We search for the pressure that sets the longitudinal speed of sound of RuSe2 (Pa-3) to 6.139 km/s within 0.010 km/s. Each run uses PBEsol in VASP. Calculations are available only at 0, 1.5, 3, 4.5 and 6 GPa.

The first run, at 0 GPa, gives 5.996 km/s. The opening run, at an extreme setting, returns too low a value. This leaves settings on one side only. With 3 GPa, the result is 6.137 km/s. The target, 6.139 km/s, is thus met within the tolerance. In total the search took two runs.